Here we search for the share of Hg replaced by Cd at which the band gap of HgTe (wurtzite) equals 0.98 eV to within 0.08 eV, using HSE06 in VASP 6.6.1. The geometries come from an earlier relaxation with r2SCAN. We can only run the calculation at 0, 16.7, 66.7, 83.3 and 100 %.

The first run, at 100 %, gives 1.56 eV. A first run at the outermost setting gave a value that was too high. The only way to go from there is toward the other end, so we tried 83.3 % next and got 1.26 eV. The linear estimate from the last two runs is about 68 %. The nearest setting we can use is 66.7 %, and it gives 1.01 eV. This meets the target of 0.98 eV within the tolerance, so no further runs are needed.